**Search over strain along [100] under uniaxial stress for a target uniaxial stress in ZnAuP3 (C2/m)**

Sought here is the strain along [100] under uniaxial stress at which ZnAuP3 (C2/m) attains a uniaxial stress of 2.536 GPa, within 0.300 GPa, as calculated with PBEsol in VASP 6.6.1. At present, runs can be set up at -3, -1.5, +1.5 and +3 % only.

The search begins at −1.5 %, which gives −1.461 GPa. So far the value is too low. Since more stretching needs more tensile stress, the next setting lies on the side that corrects this, and +1.5 % gives 1.282 GPa. A straight line through the last two runs reaches the target at about +2.9 %. The nearest available setting is +3 %, which gives 2.501 GPa. That is close enough to 2.536 GPa, so the search stops after three runs.

In the table that follows, each run is given in the order in which it was performed.

| strain (%) | uniaxial stress (GPa) |
|---|---|
| −1.5 | −1.461 |
| 1.5 | 1.282 |
| 3 | 2.501 |